## Selection of crystals that contain phosphorus by elastic constant C13

For 15 crystals that contain phosphorus, the elastic constant C13 is calculated successively with MACE-MPA-0 in MACE 0.3.16 until one is found with a value of 53 GPa, within 4 GPa. The mean nearest-neighbour distances of the candidates are known from previous calculations and are given below.

| candidate | mean nearest-neighbour distance (Å) |
|---|---|
| Al8AsP7 (R3) | 2.3449 |
| GaInP2 (P4/mmm) | 2.6726 |
| Mg3Si2GeP6 (P31m) | 2.3070 |
| Y4P2S3 (P-6m2) | 2.7368 |
| Li3Ag3AsP (P3m1) | 2.6166 |
| Al8Sb3As3P2 (P3m1) | 2.4902 |
| Al6As5P (P3m1) | 2.4558 |
| Cr3PO7 (R3m) | 1.7499 |
| AlIn3P3N (P3m1) | 2.3543 |
| NbNi4P2 (P4_2/mnm) | 2.2739 |
| AlSb2P3 (P-6m2) | 2.5140 |
| VMnAsP (P3m1) | 2.3606 |
| MgZn2P2 (P-3m1) | 2.5075 |
| In3AsPN (P3m1) | 2.3936 |
| LaCu2PS2 (I4/mmm) | 2.5331 |

Among crystals that contain phosphorus, previous calculations indicate that a larger mean nearest-neighbour distance generally accompanies a lower elastic constant C13. The search is directed accordingly. Starting with Al8Sb3As3P2, the calculated elastic constant C13 amounts to 47 GPa. Since the value falls short of the target, the search turns to a crystal with a smaller mean nearest-neighbour distance, namely Al6As5P (2.4558 Å). The result is 53 GPa. This crystal thus satisfies the condition of the search, which ends here.